The search seeks, among 14 crystals of space group Pm-3m, one with a longitudinal speed of sound of 8.280 km/s to within 0.200 km/s, calculating each candidate in turn with PET-OMAD-S in UPET. The table lists the known mean atomic mass of every candidate.

```
candidate	mean atomic mass (u)
BaPb3Se4	134.4
Li4IBr3	49.3
BaSr3Te4	113.8
Ca3GeN	41.4
Li3AgBr4	56.0
La4P3N	82.8
CsK3Cl4	49.0
KNa3Br4	53.5
Zr3TiN4	47.2
La4PSe3	102.9
SrCa3Se4	65.5
Sc3InN4	38.2
Sc4SeS3	44.4
Li8Te3S	39.2
```

The choice is guided by earlier results for crystals of space group Pm-3m, in which the longitudinal speed of sound is mostly lower where the mean atomic mass is higher. For Ca3GeN, the first candidate, the longitudinal speed of sound comes out as 6.004 km/s. To raise the result, Sc3InN4, with a lower mean atomic mass of 38.2 u, is calculated next: 8.314 km/s. This crystal meets the criterion, and the search concludes after two runs.